Which of the crystals that contain nitrogen reaches the wanted band gap

Calculations with HSEsol in VASP are used to find which of 9 crystals that contain nitrogen has a band gap of 0.6 eV. Candidates are taken one by one, and a deviation of up to 0.1 eV is accepted. Relaxation of the structures was done earlier, using r2SCAN.

The candidates and their known mean atomic masses are as follows.

| candidate | structure | mean atomic mass (u) |
|---|---|---|
| ZrHfCrN3 | P3m1 | 60.6 |
| YSc2In2N5 | Cmmm | 47.8 |
| Ga3AsPN | P3m1 | 54.8 |
| NaN3 | C2/m | 16.3 |
| Ga3AlN4 | Cm | 36.5 |
| AlGa3As3N | Pmm2 | 59.4 |
| ScTaN2O | Cmmm | 54.0 |
| ZrVN2 | P4/mmm | 42.5 |
| ScAl3In4N8 | Pm | 43.6 |

In crystals that contain nitrogen, as earlier results show, the band gap mostly falls as the mean atomic mass rises: a higher mean atomic mass goes with a smaller band gap. This guides the search. The first calculation, for NaN3, gives 5.3 eV. Too high. The search moves to a higher mean atomic mass and takes ScTaN2O (54.0 u). Its result is 2.5 eV. The value lies above the target, so the next candidate needs a higher mean atomic mass. AlGa3As3N, with 59.4 u, gives 0.6 eV. This is the crystal the search was aiming for.